### Screening crystals that contain aluminium for a target band gap

Using VASP 6.6.1 with r2SCAN, I went through 10 crystals that contain aluminium one at a time to find one with a band gap of 1.910 eV, within 0.100 eV. Here is the formation energy for each candidate, taken from earlier calculations.

```
candidate     structure  formation energy (eV/atom)
AlGaInSb3            Pm                      -0.230
ScZn2Al2InO8       C2/m                      -2.655
TiAlRu             Amm2                      -0.474
VAlO4              Cmmm                      -2.812
Y3Sc2AlN6            Cm                      -1.849
GaAlP2           Pmn2_1                      -0.631
Al2Ga2SbP3         Amm2                      -0.463
Ta3NbAl12         Im-3m                      -0.227
BaLaTiAlO6        F-43m                      -3.517
AlP            P4_2/mnm                      -0.676
```

Guide for the choice: in earlier results for crystals that contain aluminium, those with a higher formation energy mostly have a smaller band gap.

1. The first run is for ScZn2Al2InO8: 3.348 eV.
2. The result is above the target, so the next candidate should have a higher formation energy. AlP has -0.676 eV/atom and comes out at 2.161 eV.
3. The last two results, joined by a straight line, point to a formation energy of about -0.258 eV/atom. Among the candidates left, AlGaInSb3 is nearest, with -0.230 eV/atom, and gives 0.555 eV.
4. A linear estimate from the two most recent results suggests a formation energy of approximately -0.606 eV/atom. The nearest remaining candidate is GaAlP2, with -0.631 eV/atom, which yields 1.889 eV.

This result fits, so this crystal is the answer and the search ends.